Finding the share of Sc replaced by Al at which YSc5N6 (C2/m) reaches a target lattice parameter a

To answer at which share of Sc replaced by Al the lattice parameter a of YSc5N6 (C2/m) reaches 16.7000 Å within 0.0500 Å, runs with PBE in VASP are carried out. Only the settings 0, 20, 60, 80 and 100 % were available for the runs.

A first run is made at 60 % and gives 16.3917 Å. One run does not reveal in which direction a higher value lies, so a second run is made at 80 %. The result is 15.9530 Å. Since the last step moved away from the target, the search turns to 20 % on the other side, giving 16.7165 Å. This is within the tolerance, so the search ends here. By interpolation between the runs, the exact value of 16.7000 Å corresponds to about 22.0 %.